# Adjustment of biaxial strain in the (001) plane to reach a chosen volume per atom for Co7Pt (Fm-3m)

The aim is to find the biaxial strain in the (001) plane that brings the volume per atom of Co7Pt (Fm-3m) to 11.531 Å³ within 0.007 Å³, using EAM calculations performed in LAMMPS 22 Jul 2025. The available runs are restricted to the settings 0, +1, +2 and +3 %.

The search starts at 0 %, where the result is 11.462 Å³.

As the current value is too low and stretching a crystal usually gives it more volume, the search moves to +2 %. The result there is 11.547 Å³.

Since the results at 0 % and +2 % bracket the target, +1 %, which lies between them, is chosen next. It yields 11.512 Å³.

No available setting reproduces the target of 11.531 Å³ within the tolerance. It lies between the results for the neighbouring settings +1 % and +2 %, of which +2 % is closer, with 11.547 Å³. Linear interpolation between the two gives about +1.5 %.

For reference, the complete sequence of runs is tabulated below.

```
strain (%),volume per atom (Å³)
0,11.462
2,11.547
1,11.512
```